# Finding the biaxial strain in the (001) plane that gives HfTiPb2O6 (Fm-3m) a chosen mean nearest-neighbour distance

Calculations with PBEsol in Quantum ESPRESSO 7.5 are used to answer one question: at which biaxial strain in the (001) plane does HfTiPb2O6 (Fm-3m) reach a mean nearest-neighbour distance of 2.119 Å, within 0.002 Å? Not every setting can be computed. The runs are limited to -2.25, -1.5, -0.75 and 0 %.

A first calculation at 0 % gives 2.141 Å.

Here the result is too high. Since stretching a crystal usually moves its atoms apart, we can tell where to look rather than guess. The next run uses −0.75 %, and it yields 2.130 Å.

Drawing a straight line through the last two results, we expect the target near −1.50 %. We run at −1.5 %, the closest setting available, and obtain 2.119 Å.

The result lies within the tolerance, so no further runs are needed.